Which of 11 crystals of space group P-3m1 has a minimum optical phonon frequency of 193.26 cm⁻¹, within 6.00 cm⁻¹? To find out, the minimum optical phonon frequency is calculated for one candidate at a time with r2SCAN in VASP. The volume per atom of every candidate is already known from earlier calculations, as the following table shows.

```
candidate  volume per atom (Å³)
Sr2CaTe3                   36.0
Ti2CN                       9.9
Hf2CN                      12.0
LaYAl2O6                   12.6
Zr2CN                      12.6
CaMg2N2                    13.1
CaCd2Sb2                   29.0
KTlCl2                     32.1
CaCd2As2                   24.3
NbMoN2                     10.5
CaCd2P2                    22.5
```

The choice of candidates is guided by what earlier results show for crystals of space group P-3m1, namely that those with a larger volume per atom mostly have a lower minimum optical phonon frequency. Taking CaCd2As2 first, we obtain 65.29 cm⁻¹. Being below the target, the result points toward a smaller volume per atom, so we calculate Ti2CN (9.9 Å³) and find 244.51 cm⁻¹. A linear estimate from the last two results places the target at a volume per atom of roughly 14.0 Å³. Among those left, CaMg2N2, with 13.1 Å³, is nearest, and its result is 190.57 cm⁻¹. With that, the search is over, since this crystal matches the target within the tolerance after three runs.